Task: search 10 crystals of space group P-3m1 that contain oxygen for a minimum direct gap of 2.42 eV within 0.08 eV, running LDA in GPAW for one candidate at a time. Structures: relaxed with r2SCAN before the calculations reported here.

For each candidate, the mean atomic mass is given:

```
candidate   mean atomic mass (u)
MgHfIn2O6                     53
Hf2N2O                        80
BaHfN2O8                      39
ScGa2InO6                     40
LaYAl2O6                      38
LuYAl2O6                      41
Ba3ZrSn2O9                    59
LaAl2BiO6                     50
BaHfAs2O8                     49
La2YScO6                      51
```

Earlier results for crystals of space group P-3m1 that contain oxygen show that a higher mean atomic mass mostly goes with a smaller minimum direct gap. This guides the choice.

1. Calculating La2YScO6 first yields a minimum direct gap of 1.96 eV.
2. To bring the value up, we choose a lower mean atomic mass. LuYAl2O6 has 41 u and gives 3.88 eV.
3. Linear estimate from the last two results: a mean atomic mass of about 49 u. The closest remaining candidate is BaHfAs2O8, at 49 u. It gives 3.94 eV.
4. The result for BaHfAs2O8 moved away from the target, against the rule of thumb, so mean atomic mass is not all that counts. The search goes on. Since the value is too high, LaAl2BiO6 follows, its mean atomic mass being higher at 50 u. It yields 2.44 eV.

This crystal meets the tolerance and ends the search.